Calculations with PET-OMAD-S, run in UPET, are used to find the biaxial strain in the (10-10) plane that gives HfTiC (R3m) a volume per atom of 14.64 Å³ within 0.02 Å³. Runs may be made at 0, +0.5, +1 and +1.5 %. No other settings are possible.

Starting at +1.5 %, the result is 14.85 Å³. The value obtained is too high. Physically, stretching a crystal usually gives it more volume. The search accordingly proceeds to +0.5 %, with a result of 14.63 Å³. Since this is within the tolerance, the search is closed, having taken two runs in total. By interpolation between the runs, the exact value of 14.64 Å³ corresponds to about +0.545 %.